Among 13 point defects in crystals that contain germanium, we look for one whose change in volume per atom comes to -1.310 %, allowing 0.200 % either way. We calculate the change in volume per atom with rVV10 in the unnamed code, one crystal at a time. The following table gives one value per candidate: its distance to the site's neighbours, as found in earlier calculations.

```
candidate    crystal structure                      defect  mean distance to neighbours (Å)
GeBi2Te4                   R3m                      25% As                           3.0582
Ge8Te3Se3S2                 Pm                    12.5% Bi                           3.0807
GeS                       Pnma   I-doped, cell of 32 atoms                           3.0144
GeBi2Sb2Te7               P3m1  In-doped, cell of 36 atoms                           3.1200
GeSnO2                  P4/nmm   N-doped, cell of 32 atoms                           2.0532
GeSb4Te6S                P-3m1  Ti-doped, cell of 48 atoms                           2.9020
Ge2Sb4Te7Se                 Cm  Sn-doped, cell of 28 atoms                           3.1470
Ge3Sb2Se6                  R3m                      25% Si                           2.7753
GaGe2SbTe5                P3m1  Pb-doped, cell of 36 atoms                           3.2229
GeSb2Te4                   R3m   W-doped, cell of 28 atoms                           2.8465
Y2Ge2Te5                 P-3m1  Sn-doped, cell of 36 atoms                           3.1689
Ge3SnSe3S                   Pm  Br-doped, cell of 32 atoms                           2.9760
GeBi4Te7                 P-3m1   S-doped, cell of 36 atoms                           2.8191
```

When we choose among the candidates, a pattern from earlier results helps. In point defects in crystals that contain germanium, those with a larger distance to the site's neighbours mostly also have a larger change in volume per atom.

1. To begin, we calculate I-doped GeS and obtain a change in volume per atom of 2.587 %.
2. Since the value exceeds the target, the next candidate should have a smaller distance to the site's neighbours. The calculation for Ge3Sb2Se6 with 25% Si, whose distance to the site's neighbours is 2.7753 Å, gives -3.126 %.
3. From a straight line through the two most recent results, we aim for a distance to the site's neighbours of about 2.8513 Å. The nearest candidate left is W-doped GeSb2Te4, at 2.8465 Å, and the calculation gives -1.370 %.

Because this result is within the tolerance, this crystal is the one we were looking for.